For CsPbIBr2 (P4/mmm), we search for the biaxial strain in the (100) plane that gives a volume per atom of 44.592 Å³ within 0.090 Å³, using PBEsol in GPAW. For this question, the data set offers runs at -0.8, 0, +0.8 and +1.6 % and nowhere else.

At 0 %, the first calculation yields 43.399 Å³. Because the value is too low and stretching a crystal usually gives it more volume, the search chooses +1.6 % next. That run returns 44.629 Å³. With this result inside the tolerance, the search is complete. An interpolation between the runs places the exact value of 44.592 Å³ near +1.552 %.